Which biaxial strain in the (0001) plane brings the band gap of GaInO3 (R-3) to 1.14 eV, within 0.03 eV? Calculations with PBE, done in Quantum ESPRESSO, settle this. The choice of setting is limited to 0, +1.2, +2.4 and +3.6 %.

Run 1 is at 0 %. It gives 1.46 eV.

The first run used a setting at one end of the range. Its value was too high. Only settings on one side remain. The next run uses +1.2 %. It gives 1.31 eV.

A linear estimate from the last two runs gives about +2.6 %. The run is made at +2.4 %, the nearest setting. Result: 1.14 eV.

This lies within the tolerance. The search is complete after three runs.